Biaxial strain in the (100) plane as a control on the strain normal to the plane of AlAgS2 (I-42d)

We sought the biaxial strain in the (100) plane at which the strain normal to the plane of AlAgS2 (I-42d) reached 1.490 % to within 0.300 %, using PET-OMat-S+D3(BJ) calculations in UPET 0.3.1. Only the settings -2, -1, +1 and +2 % were accessible to the calculations.

Starting at +1 %, we obtained -1.434 %.

The result so far was too low. It is known that a crystal that is stretched in a plane usually gets thinner across it, so -1 % was chosen next and gave 1.342 %.

This met the target: at -1 %, the result was 1.342 %, reached in two runs.